The target is a maximum zone-centre phonon frequency without LO shift of 787.2 cm⁻¹, within 20.0 cm⁻¹. The candidates are 12 crystals that contain hafnium. Each run uses r2SCAN+rVV10 in the unnamed code on one candidate. The following table gives the volume per atom of each candidate. The values come from earlier calculations.

```
candidate           volume per atom (Å³)
HfTiPb2O6 (P4mm)                   13.37
Zr3HfSe8 (P-3m1)                   25.53
HfGe2SnO6 (P4/mmm)                 13.15
HfPdSi (Pnma)                      15.89
Hf3NbS8 (P-3m1)                    21.56
HfSeS (P-3m1)                      23.77
HfZnGe2O5 (P3m1)                   14.76
Lu2Hf2O7 (Fd-3m)                   12.54
SrHfAl2O6 (P4/mmm)                  9.89
MgHfAl2O6 (P4/mmm)                  9.39
HfGeSn2O8 (Pm)                     12.87
Zr2Hf3Se10 (P-3m1)                 25.39
```

Among crystals that contain hafnium, a larger volume per atom mostly goes with a lower maximum zone-centre phonon frequency without LO shift. The search uses this to pick candidates.

HfGe2SnO6 is calculated first. It gives 832.2 cm⁻¹. The result is too high. So the search turns to a larger volume per atom. The choice is HfZnGe2O5, at 14.76 Å³. Its result is 603.3 cm⁻¹. By a straight line through the last two points, the target lies near a volume per atom of 13.47 Å³. Of the candidates left, HfTiPb2O6 is closest, with 13.37 Å³. It yields 789.2 cm⁻¹. The result matches the target of 787.2 cm⁻¹ within the tolerance. The search ends with this crystal.